The question is which of 12 crystals of space group I4/mmm has a mean nearest-neighbour distance of 2.198 Å, within 0.050 Å. I answer it by calculating the candidates one after another with PET-OMAD-S in UPET 0.3.1.

The mean atomic mass of each candidate is already known and is listed below.

```
candidate   mean atomic mass (u)
AlAg3                       87.6
W4N3                       111.1
Sr3Ti2O7                    39.2
TaAl2                       78.3
V2O5                        26.0
TaAs2                      110.3
Hf2TiC3                     73.5
Zr2Sb                      101.4
La2Bi                      162.3
SnPb4Se2S3                 120.2
GaTl5Bi6                   195.5
GaIn2                       99.8
```

To choose the next candidate, I relied on earlier results for crystals of space group I4/mmm: in these, a higher mean atomic mass mostly comes with a larger mean nearest-neighbour distance.

1. The first candidate is TaAs2, with a mean nearest-neighbour distance of 2.736 Å.
2. Since the result is too high, I moved to Hf2TiC3, whose mean atomic mass is lower at 73.5 u. The result is 2.204 Å.

This crystal is the one that matches the target of 2.198 Å, so the search is complete.